**Biaxial strain in the (110) plane as a control on the in-plane stress of GaAlAs2 (P-4m2)**

Calculations with PBE+D3 in CP2K are used to determine the biaxial strain in the (110) plane at which GaAlAs2 (P-4m2) has an in-plane stress of 1.4 GPa, to within 0.3 GPa. It should be kept in mind that the calculations were restricted to -3, -1.5, +1.5 and +3 %.

A first calculation at -3 % gives a value of -3.7 GPa. The current value is too low, and the physics offers a clear guide here: more stretching needs more tensile stress. Following this, the search turns to +1.5 %, where the value is 1.5 GPa. This meets the target of 1.4 GPa within the tolerance, which concludes the search after two runs. An interpolation between the runs places the exact value of 1.4 GPa near +1.41 %.